Which strain along [001] under uniaxial stress gives BaCdBiF (P4/nmm) a minimum optical phonon frequency of 43.82 cm⁻¹, within 0.40 cm⁻¹? This is determined with PET-MAD-S 1.6 in UPET. The available settings are limited to -2, -1, 0, +1 and +2 %.

At 0 % the result is 39.93 cm⁻¹. Too low. With one run the direction is unknown, so a second run is made at -2 %: 31.33 cm⁻¹. A linear estimate through the last two results gives about +0.9 %. Nearest available is +1 %: 42.76 cm⁻¹. Right direction, too short a step. The next run, at +2 %, gives 43.75 cm⁻¹. That is close enough to the target, so the search stops here.